Calculations at the TPSS level with VASP 6.6.1 were used to find the strain along [100] under uniaxial stress for which the minimum direct gap of SnSiO4 (P2_1/c) equals 2.098 eV to within 0.008 eV. The available settings are restricted to -1, 0, +1 and +2 %.

At 0 %, a value of 2.154 eV was obtained. The first result is above the target, so a second point at +2 % was calculated to find the direction of change. A value of 2.052 eV was obtained.

Linear estimation from the last two runs gives approximately +1.1 %. The calculation was therefore performed at +1 %, the nearest setting available, and gave 2.103 eV. Agreement within the tolerance was thereby reached after three runs, and the search was ended.